Crystals that contain nickel: a search on mean nearest-neighbour distance

This page tracks a search among 13 crystals that contain nickel. The goal is a mean nearest-neighbour distance of 2.693 Å, give or take 0.030 Å. Candidates are calculated one by one with PBEsol in the unnamed plane-wave code. We list the mean atomic mass of each candidate, which is already known.

\begin{tabular}{lr}
\hline
candidate & mean atomic mass (u) \\
\hline
MnFe3Ni12 (P4/mmm) & 57.92 \\
NiSbO3 (P4mm) & 45.69 \\
LuNi2 (cubic Laves) & 97.45 \\
LaNi2Ge2 (I4/mmm) & 80.31 \\
Ti3Ni4Si (Pm) & 50.81 \\
LaNi (Cmcm) & 98.80 \\
La2InNi2 (P4/mbm) & 102.01 \\
ZnNi2O4 (I4\_1/a) & 35.25 \\
La2MnNiO6 (R-3) & 48.74 \\
NiAu5Sn6 (R-3) & 146.32 \\
SrNiF6 (R-3m) & 32.54 \\
NiRu5 (P-6m2) & 94.01 \\
Ta2Ni3 (P4/nmm) & 107.60 \\
\hline
\end{tabular}

The choice is guided by earlier results for crystals that contain nickel. They show that a higher mean atomic mass mostly comes with a larger mean nearest-neighbour distance.

Candidate 1 is NiRu5. It gives 2.580 Å. The value falls short. Ta2Ni3 has a higher mean atomic mass, namely 107.60 u. We calculate it and get 2.567 Å. Ta2Ni3 went the wrong way. The mean atomic mass alone does not decide the outcome. Since the value is too low, we look for a higher mean atomic mass. NiAu5Sn6 has 146.32 u. It gives 2.695 Å. The result is close enough to the target. So this crystal is the one we wanted.